My target is a film height of 6.28 Å for Ge2NCl (single layer), with a tolerance of 0.02 Å. I vary the biaxial strain in its plane and calculate each setting with PBE in CP2K 2026.2. I have set up calculations at -1, 0, +1 and +2 % only. Settings between these values are not possible.

I started at +2 %, which gives 6.15 Å. First run: extreme setting, value too low. Remaining settings lie on one side. Run at +1 % gives 6.27 Å. This meets the target: at +1 % the result is 6.27 Å, after two runs in total.